Target: a mean nearest-neighbour distance of 2.3673 Å for Ga2Se3 (P6_122), within 0.0020 Å. Setting: pressure. Method: PBEsol in the unnamed code. Calculations are available only at 0, 1.5, 3, 4.5 and 6 GPa.

At 0 GPa, the result is 2.3892 Å. So far the value is too high. The next setting is 1.5 GPa, chosen because pressure usually brings the atoms closer together. It gives 2.3779 Å.

A straight line through the last two points meets the target near 2.9 GPa. We take 3 GPa, the nearest setting, which gives 2.3683 Å. The tolerance is met, and the search ends here.